## Which pressure gives AlInCdO4 (R3m) the wanted minimum direct gap

At which pressure does AlInCdO4 (R3m) have a minimum direct gap of 1.19 eV, within 0.01 eV? The calculations below, done with PBE in ABINIT, answer this. We can only run the calculations at 0, 5, 10 and 15 GPa.

The first setting is 0 GPa. The result is 1.06 eV.

With the first run at the limit of the range giving a value that was too low, every remaining setting lies on one side of it. Next in line was 5 GPa, which gave 1.13 eV.

From a straight line through the last two points, the target falls at about 9.3 GPa. At 10 GPa, the nearest setting, the result is 1.19 eV.

The result is within the tolerance. The search is finished after three runs.